For BN (zinc blende), the biaxial strain in the (001) plane is sought at which its volume per atom comes to 5.951 Å³, within 0.020 Å³, by means of PBEsol calculations performed with Quantum ESPRESSO. Calculations are available only at -2, -1, 0, +1 and +2 %, so the answer can be given only in terms of these settings.

The search begins at 0 %, where the calculation yields 5.867 Å³. The value obtained so far is too low, and since stretching a crystal usually gives it more volume, the next run was placed at +2 %, which gave 6.047 Å³. A linear estimate based on the last two runs puts the target near +0.9 %. Since the closest setting available is +1 %, the run is made there, with a result of 5.957 Å³. With this value inside the tolerance, the search is complete, having taken three runs in total.

For reference, the table that follows lists every run discussed so far, arranged in the sequence in which it was performed.

```
strain (%)  volume per atom (Å³)
0                          5.867
2                          6.047
1                          5.957
```